The aim is to find the biaxial strain in the (001) plane at which MgScS2I (I-4m2) has a minimum direct gap of 2.071 eV, to within 0.007 eV. I use BLYP in VASP 6.6.1. I can run calculations only at the following settings: -1.5, -0.75, 0, +0.75 and +1.5 %.

My first run is at 0 %. It gives 2.014 eV.

That is too low, and one run does not show which way to go, so I try -0.75 %. It gives 2.049 eV.

Drawing a straight line through the last two results puts the target near -1.22 %. At -1.5 %, the nearest setting, I obtain 2.086 eV.

The search ends without a match. Results for -1.5 % and -0.75 %, adjacent settings, fall on either side of 2.071 eV, and both are outside the tolerance. -1.5 % comes closest at 2.086 eV. Interpolating linearly between them, I estimate the target setting at about -1.20 %.